### Finding a prescribed formation energy within crystals that contain niobium

Among 13 crystals that contain niobium, we seek one with a formation energy of -1.04 eV/atom (within 0.08 eV/atom). Candidates are calculated singly, with PBEsol in Quantum ESPRESSO, until one meets this. The table below lists the mean nearest-neighbour distance of each candidate, taken from earlier calculations.

| candidate | structure | mean nearest-neighbour distance (Å) |
|---|---|---|
| KLiNb2O6 | R3 | 1.98 |
| Nb4CN3 | Pm-3m | 2.20 |
| TiNb2Si6 | C222 | 2.56 |
| Ta3Nb2N5 | Cm | 2.21 |
| Nb3IrSi4 | Pm | 2.49 |
| ScNbO4 | P2/c | 1.94 |
| NbWMo | P3m1 | 2.74 |
| TaNb3PN3 | Pm | 2.26 |
| Ti2NbVSi4 | Pmmm | 2.53 |
| NbVS4 | P2/m | 2.34 |
| NbO2 | fluorite | 2.14 |
| Sr2NbSbTe6 | P-3m1 | 2.96 |
| TaNb4N5 | Cm | 2.21 |

For crystals that contain niobium, previous results indicate that the formation energy is mostly higher where the mean nearest-neighbour distance is larger. The search makes use of this when choosing the next crystal. The search begins with Nb3IrSi4, for which the calculation gives -0.52 eV/atom. The result is above the target. We therefore move to a smaller mean nearest-neighbour distance and take NbVS4 (2.34 Å), which gives -0.92 eV/atom. From the last two results, a straight line suggests a mean nearest-neighbour distance of about 2.29 Å. The remaining candidate closest to this is TaNb3PN3 (2.26 Å), giving -1.08 eV/atom. Since this agrees with -1.04 eV/atom, the crystal sought has been found, after three runs.